The task is to find the biaxial strain in the (001) plane that gives In3As2P (I-4m2) a volume per atom of 27.795 Å³, to within 0.040 Å³. The volume per atom is calculated with GFN1-xTB in tblite. Calculations can be run only at the settings -1.5, 0, +1.5 and +3 %.

The search starts at +3 %, where the value is 27.990 Å³.

The current value is too high. Since stretching a crystal usually gives it more volume, the setting should move accordingly. The next run uses +1.5 %. Its value is 27.779 Å³. The result falls within the tolerance around the target. The search is complete after two runs.